### Finding the pressure that gives SrSnO3 (I4/mcm) the wanted lattice parameter c

Here we search for the pressure that gives SrSnO3 (I4/mcm) a lattice parameter c of 8.176 Å, within 0.004 Å. Each run is a calculation with HSE06 in VASP. One practical point before we go on: calculations can be done only at 0, 1.5, 3 and 6 GPa.

Our first run is at 0 GPa. It gives 8.215 Å. Our result is too high, so we need to move the setting. We know that pressure usually shortens the lattice parameters. That points us to 1.5 GPa, which gives 8.195 Å. With a straight line through the two latest results, we expect the target near 2.9 GPa. The nearest setting we have is 3 GPa, and there we get 8.177 Å. Good, that lies within the tolerance of the target value. The search ends here.

The runs described so far are gathered in the table below, from first to last.

| pressure (GPa) | c (Å) |
|---|---|
| 0 | 8.215 |
| 1.5 | 8.195 |
| 3 | 8.177 |